Goal: a density of states near the Fermi level of 0.284 states/eV per atom for PtSn4 (Ccce), within 0.004 states/eV per atom, set by biaxial strain in the (001) plane. All runs are PBEsol calculations in VASP. Permitted settings for the runs are -2, -1, 0, +1 and +2 %. Intermediate values are not available.

Starting at 0 % gives 0.316 states/eV per atom. The result exceeds the target. A second run at +2 %, to find the direction, gives 0.365 states/eV per atom.

A linear estimate from the last two runs puts the target at about -1.3 %. The run at -1 %, the closest setting, gives 0.297 states/eV per atom. The last two runs, joined by a straight line, meet the target at roughly -1.6 %. The next run is at -2 %: 0.282 states/eV per atom. The target is met within the tolerance, which ends the search.